We search 15 crystals of space group Cmcm for one with a mean nearest-neighbour distance of 1.9834 Å within 0.0400 Å, calculating the mean nearest-neighbour distance with PBEsol in GPAW 26.7.0 for one candidate at a time.

Each candidate's mean atomic mass, known in advance, appears in the table below.

```
candidate  mean atomic mass (u)
Ta2WSi3                     105
Li2AuCl3                     53
CsAg2Cl3                     76
ZrH4                         19
K2AgAs                       65
Ta2WGe3                     127
Cr2WB3                       53
ScBiSeO2                     73
Zr3Te2Se                    101
Ta2WC3                       97
VB                           31
TiPO4                        24
ScGe                         59
HfPt                        187
NaAsF4                       29
```

Earlier results for crystals of space group Cmcm show that those with a higher mean atomic mass mostly have a larger mean nearest-neighbour distance, and this trend guides the choice among the candidates.

1. For ZrH4, the first candidate, we obtain a mean nearest-neighbour distance of 1.9363 Å.
2. Being below the target, this points to a crystal with a higher mean atomic mass, and TiPO4, at 24 u, yields 1.6199 Å.
3. With TiPO4, the result moves the wrong way, against the rule of thumb. This means mean atomic mass does not account for everything, and we go on with the search. Since the result is too low, the next candidate has a higher mean atomic mass. For K2AgAs (65 u), we obtain 2.9519 Å.
4. The straight line through the last two results meets the target at a mean atomic mass of about 35 u, so VB, with 31 u, comes next. It gives 2.0018 Å.

With this result, the search finds the crystal that matches the target of 1.9834 Å.